Adjusting the strain along [001] under uniaxial stress to set the uniaxial stress of SrO (rock salt)

This section asks which strain along [001] under uniaxial stress gives SrO (rock salt) a uniaxial stress of -3.74 GPa, within 0.30 GPa. Each run is a PBEsol calculation in VASP 6.6.1. The choice is restricted to the settings -2, -1, +1 and +2 %, since runs are possible at these values only.

A first calculation at -1 % yields -1.76 GPa. So far the value is too high. Since more stretching needs more tensile stress, the next run moves to the side that this points to, with -2 %, and gives -3.76 GPa. Since this lies within the tolerance, no further runs are needed. By interpolation between the runs, -3.74 GPa itself corresponds to about -1.99 %.